At which biaxial strain in the (100) plane does the strain normal to the plane of HfTi3O8 (Cm) come to -2.455 %, within 0.300 %? Calculations with PET-OMat-S+D3(BJ) in UPET answer the question. A run is possible at -2, -1, +1 and +2 %, and at no setting in between or beyond.

At -2 %, the first calculation yields 3.122 %. The value so far is too high. Since a crystal that is stretched in a plane usually gets thinner across it, the search moves to +1 %, which gives -1.336 %. A straight line through the last two runs reaches the target at about +1.8 %. The nearest available setting is +2 %, which gives -2.529 %. This value falls within the tolerance of the target, so the search ends here after three runs.

This table collects the runs described so far and keeps their order of execution.

```
strain (%)  normal strain (%)
-2                      3.122
1                      -1.336
2                      -2.529
```